This search identifies, among 12 crystals that contain fluorine, a crystal whose minimum direct gap equals 4.8 eV within 0.1 eV, calculating one candidate at a time (PBEsol+D3(BJ), SIESTA 5.4.2). Each candidate's formation energy, taken from earlier calculations, is listed in the table.

```json
[
  {"candidate": "RbCdF3 (cubic perovskite)", "formation energy (eV/atom)": -2.593},
  {"candidate": "KCdF3 (cubic perovskite)", "formation energy (eV/atom)": -2.545},
  {"candidate": "ZnHgF4 (Cmmm)", "formation energy (eV/atom)": -1.942},
  {"candidate": "LuOF (R-3m)", "formation energy (eV/atom)": -4.021},
  {"candidate": "CsCdCO3F (P-6m2)", "formation energy (eV/atom)": -1.822},
  {"candidate": "CdF2 (fluorite)", "formation energy (eV/atom)": -2.252},
  {"candidate": "CdF2 (rutile)", "formation energy (eV/atom)": -2.163},
  {"candidate": "SrF2 (fluorite)", "formation energy (eV/atom)": -4.220},
  {"candidate": "NaCdF3 (cubic perovskite)", "formation energy (eV/atom)": -2.319},
  {"candidate": "KCdCO3F (P-6m2)", "formation energy (eV/atom)": -1.855},
  {"candidate": "LaAgF4 (R-3m)", "formation energy (eV/atom)": -3.086},
  {"candidate": "LaOF (R-3m)", "formation energy (eV/atom)": -3.998}
]
```

For crystals that contain fluorine, earlier results link a higher formation energy mostly to a smaller minimum direct gap. This guides the selection.

The calculation begins with SrF2 and yields 7.2 eV.

The result exceeds the target. Next is RbCdF3, with a higher formation energy of -2.593 eV/atom, which yields 4.7 eV.

This crystal meets the target of 4.8 eV, ending the search after two runs.